Here the target is a work function of 5.840 eV, within 0.050 eV. There are 10 sheets that contain molybdenum to choose from. We work through them one at a time with WC in SIESTA. The table shows the mean nearest-neighbour distance for every candidate, taken from earlier calculations.

```
candidate  mean nearest-neighbour distance (Å)
TaMoTe4                                  2.762
NbWMoS6                                  2.417
NbMoS4                                   2.425
ZrTaMoSe6                                2.603
ReMoSe4                                  2.533
VMoTe4                                   2.700
VMoS4                                    2.362
TaMoSe2S2                                2.481
TaMoSe4                                  2.571
ZrTaMoTe6                                2.790
```

Among sheets that contain molybdenum, a larger mean nearest-neighbour distance mostly goes with a smaller work function. We use this to choose the next candidate. First up is TaMoTe4, with a result of 5.063 eV. This is below the target. Next comes ReMoSe4, whose mean nearest-neighbour distance is smaller: 2.533 Å. It gives 4.564 eV. This goes the wrong way. ReMoSe4 breaks the rule of thumb, which shows that the mean nearest-neighbour distance alone does not decide. The search continues. A smaller mean nearest-neighbour distance should bring the value up. So we try VMoS4, at 2.362 Å. The result is 5.917 eV. The last two results, joined by a straight line, point to a mean nearest-neighbour distance of roughly 2.372 Å. Next: NbWMoS6 (2.417 Å), result 5.858 eV. The search ends here. This crystal is the one.